For VPt (Pmma), a lattice parameter a of 4.3798 Å is wanted, with a tolerance of 0.0020 Å. The pressure is changed from run to run, and the lattice parameter a is calculated each time with MEAM in LAMMPS 22 Jul 2025. Runs are restricted to a fixed set of settings, namely 0, 2.5, 5 and 10 GPa.

A value of 4.4264 Å is found in the first run, which is made at 0 GPa. So far the result is too high. It is known that pressure usually shortens the lattice parameters. Accordingly, 2.5 GPa is tried next, and 4.4142 Å is obtained. The next setting is found with a straight line through the last two runs, which meets the target at about 9.5 GPa. At 10 GPa, the nearest setting available, a value of 4.3788 Å is obtained. The difference from the target, 4.3798 Å, is now within the tolerance, so the search can be ended.